On the pressure required for a chosen mean nearest-neighbour distance in PbSe (rock salt)

For PbSe (rock salt), we seek the pressure that yields a mean nearest-neighbour distance of 2.9940 Å to within 0.0050 Å, by means of r2SCAN calculations in VASP 6.6.1. Runs are available exclusively at 0, 2, 4 and 6 GPa, and no intermediate settings were examined.

Starting at 0 GPa, we obtain 3.0894 Å.

The present value is too high. Because pressure usually brings the atoms closer together, the appropriate next setting is 2 GPa, and this yields 3.0528 Å.

A linear estimate from the two latest runs gives approximately 5.2 GPa. Running at the nearest available setting, 6 GPa, yields 2.9937 Å.

The target of 2.9940 Å is reached at 6 GPa, where the value is 2.9937 Å. In total, three runs were needed.